In-plane stress of Ta3WMo4N4 (P4mm) as a function of biaxial strain in the (001) plane

Task: find the biaxial strain in the (001) plane at which Ta3WMo4N4 (P4mm) has an in-plane stress of -4.1 GPa, within 0.9 GPa. The runs use PET-MAD-S 1.6 in UPET. The available settings are -1.5, -0.75, +0.75 and +1.5 %, and no others.

The first run is at +1.5 %. It gives 7.8 GPa. So far the value is too high. Since more stretching needs more tensile stress, we move to -0.75 %. The result is -4.4 GPa. This is within the tolerance. The search ends.